Search among crystals that contain zirconium for a set formation energy

Using VASP 6.6.1 with r2SCAN, we calculate the formation energy of 11 crystals that contain zirconium one by one until one comes to -1.648 eV/atom, within 0.100 eV/atom. Below is the mean nearest-neighbour distance of each candidate, as obtained in earlier calculations.

| candidate | structure | mean nearest-neighbour distance (Å) |
|---|---|---|
| Zr2HfMoN4 | C2/m | 2.2100 |
| Zr2TiWSi4 | Pmm2 | 2.5811 |
| KLaZrSnO6 | P-42_1m | 2.1766 |
| ZrHf2TaSi4 | Pmmm | 2.6692 |
| Zr3Hf3AlSn | R3 | 2.8318 |
| ZrHfSn2O8 | P2_1 | 2.0669 |
| ZrNi | CsCl type | 2.7649 |
| Zr4AlInN2 | P-6m2 | 2.4649 |
| Zr2TaNb2N5 | Imm2 | 2.2149 |
| Zr2Ti3N5 | I4/mmm | 2.1442 |
| Zr3HfS8 | C2/m | 2.5564 |

Candidates are chosen using a trend seen in earlier results for crystals that contain zirconium. Those with a larger mean nearest-neighbour distance mostly show a higher formation energy.

The first candidate is ZrHf2TaSi4, and its formation energy comes out as -0.399 eV/atom. To bring the value down, the next candidate has a smaller mean nearest-neighbour distance. This is Zr2TaNb2N5 at 2.2149 Å, giving -1.464 eV/atom. The straight line through the last two results reaches the target at a mean nearest-neighbour distance of about 2.1364 Å. Next is Zr2Ti3N5, whose mean nearest-neighbour distance of 2.1442 Å is nearest, and the result is -1.915 eV/atom. A straight line through the last two results puts the target at a mean nearest-neighbour distance of about 2.1861 Å. Of the remaining candidates, KLaZrSnO6 comes nearest (2.1766 Å), and it gives -2.961 eV/atom. Contrary to the rule of thumb, the result for KLaZrSnO6 is further from the target. So the mean nearest-neighbour distance does not fully determine the outcome. The search goes on. Since the value is below the target, we turn to Zr2HfMoN4, with a larger mean nearest-neighbour distance of 2.2100 Å. It returns -1.631 eV/atom. This is within the tolerance, so this crystal is the one sought.